The question here is at which biaxial strain in the (001) plane the density of GaAlN2 (Cm) reaches 4.493 g/cm³, within 0.010 g/cm³, and we answer it with PBE calculations in VASP. The calculations can only be carried out at -1.2, 0, +1.2 and +2.4 %, so the answer has to come from among these settings.

Starting from 0 %, the result is 4.626 g/cm³. Our current value is too high. Physics points the way here: stretching a crystal usually lowers its density. Following that, we moved to +1.2 % and obtained 4.554 g/cm³. From a straight line through the previous two points, the target should lie at roughly +2.2 %. Running at the nearest setting, +2.4 %, gives 4.486 g/cm³. This lies within the tolerance of the target, so the search ends here, after three runs.